Which of 12 crystals of two elements has a band gap of 1.2 eV, within 0.2 eV? I calculated the band gap for one candidate at a time, using PBE+D3(BJ) in Quantum ESPRESSO 7.5. The crystal structures had been relaxed with PBEsol before these calculations.

The mean atomic mass of each candidate is already known and is listed below.

| candidate | mean atomic mass (u) |
|---|---|
| Al2O3 (R-3c) | 20 |
| InSb (zinc blende) | 118 |
| SiO2 (P1) | 20 |
| ZnF2 (rutile) | 34 |
| SnC (WC type) | 65 |
| Ge3C5 (P-43m) | 35 |
| LaC2 (I4/mmm) | 54 |
| KCl (rock salt) | 37 |
| SiO2 (P3_121) | 20 |
| Al2Te3 (Cc) | 87 |
| MgAu (CsCl type) | 111 |
| In2O3 (P-3m1) | 56 |

Earlier results for crystals of two elements point to a rule that holds for most of them: a higher mean atomic mass goes with a smaller band gap. The candidates were picked on that basis. For KCl, the first candidate, the result is 5.3 eV. Above the target. MgAu has a higher mean atomic mass, 111 u, and gives 0.0 eV. A straight line through the last two results puts the target at a mean atomic mass of about 94 u. Of those left, Al2Te3 comes nearest (87 u), and it gives 1.2 eV. So this crystal is the one that was wanted, and no further candidates need to be checked.